The target is a mean nearest-neighbour distance of 2.43 Å for MnFe2Ni3 (Pmmm), with a tolerance of 0.01 Å. The biaxial strain in the (100) plane is varied, and each setting is calculated with PET-OMat-S in UPET. Only the values -3.6, -2.4, -1.2 and 0 % can be sampled in the calculations.

The first run, at 0 %, gives 2.50 Å. The last value was too high. It is known that stretching a crystal usually moves its atoms apart. This points to -2.4 % as the next setting. The run gave 2.46 Å. A straight line through the last two runs reaches the target at about -4.2 %. The nearest available setting is -3.6 %, which gives 2.43 Å. This meets the target of 2.43 Å within the tolerance. The search ends.